**Picking a crystal by mean nearest-neighbour distance from crystals of space group P-4m2**

Target: a mean nearest-neighbour distance of 2.3411 Å (tolerance 0.0400 Å) among 13 crystals of space group P-4m2. I run PBEsol in the unnamed plane-wave code on one candidate after another.

The mean atomic mass of each candidate, known before the search:

| candidate | mean atomic mass (u) |
|---|---|
| Ni2TeSe | 80.99 |
| ZnBeTe2 | 82.40 |
| Zr2CuAuSi4 | 69.41 |
| Li4Ag2BiSb | 71.78 |
| In3AgAs2Se2 | 95.01 |
| B2AsN | 27.64 |
| Gd2MnCoPb2 | 140.46 |
| Zr2PdSb3 | 109.02 |
| GePb2C | 124.76 |
| CuInS2 | 60.62 |
| NiCuO2 | 38.56 |
| TiSiC2 | 24.99 |
| TaAlO4 | 45.32 |

In earlier results for crystals of space group P-4m2, mean atomic masses and mean nearest-neighbour distances mostly rise together, a higher mean atomic mass with a larger mean nearest-neighbour distance. That guides which candidate I try.

Run 1 is NiCuO2, giving 1.8877 Å. The result is too low. Next is Ni2TeSe, with a mean atomic mass of 80.99 u, which is higher. It gives 2.3075 Å. This crystal meets the target of 2.3411 Å, and the search is over.